Which strain along [1-100] under uniaxial stress gives GeSnI2Br2 (R3m) a uniaxial stress of 0.659 GPa? We accept results within 0.060 GPa. The calculations use VASP 6.6.1 with rev-vdW-DF2. The choice is limited to -2.4, -1.2, +1.2 and +2.4 %. A run at a setting in between is not possible.

We begin with +1.2 % and obtain 0.328 GPa. With the value too low, and knowing that more stretching needs more tensile stress, we choose +2.4 %. This run gives 0.628 GPa. This meets the target. The search is over after two runs.